The task is to find which of 9 crystals of three elements has a density of 5.120 g/cm³, to within 0.300 g/cm³. Calculations with PBE in VASP 6.6.1 give the density of one candidate at a time. The known mean atomic mass of the candidates is collected in the following table.

```
candidate,mean atomic mass (u)
Si3Sb2Te (Cmmm),76
Hf3AlN4 (P4/mmm),77
TbOsB (P4/mmm),120
Na3CoMo (Pm-3m),45
MgZrH4 (P4/mmm),20
MgCd4S3 (Cmmm),71
ZnBe4Se (P3m1),30
Sn2H3Br (C2/m),53
PdW2Si5 (P1),77
```

Earlier results for crystals of three elements show that those with a higher mean atomic mass mostly have a higher density, and this guides the choice of the next candidate.

We begin with PdW2Si5 and obtain 9.053 g/cm³. The value lies above the target, and Sn2H3Br, with a lower mean atomic mass of 53 u, comes next. The calculation yields 5.080 g/cm³. This meets the target of 5.120 g/cm³, so this crystal is the one sought.